Matching a required formation energy within a set of crystals that contain gallium

Here the search runs over 8 crystals that contain gallium. The aim is a formation energy of -0.5140 eV/atom, within 0.0300 eV/atom, and each candidate is calculated separately with PBE in SIESTA.

The table below lists the mean nearest-neighbour distance of each candidate, as known from earlier calculations.

| candidate | structure | mean nearest-neighbour distance (Å) |
|---|---|---|
| GaCuO2 | P3m1 | 1.934 |
| Al2Ga4PN5 | P3m1 | 1.986 |
| GaAuS2 | C2/m | 2.513 |
| ZnGaAgPt | F-43m | 2.743 |
| Sr2GaCdBi4 | I-4m2 | 3.290 |
| GaIn2Sb2As | P3m1 | 2.693 |
| Na3GaO3 | C2/m | 2.056 |
| Ga3AsP2 | Imm2 | 2.417 |

The choice is guided by what earlier results show for crystals that contain gallium: a larger mean nearest-neighbour distance usually comes with a higher formation energy. The search starts with Na3GaO3. Its formation energy is -1.6343 eV/atom. The result lies below the target. We therefore turn to a crystal with a larger mean nearest-neighbour distance, namely Sr2GaCdBi4 (3.290 Å), and obtain -0.4935 eV/atom. This crystal satisfies the search, which ends here after two runs.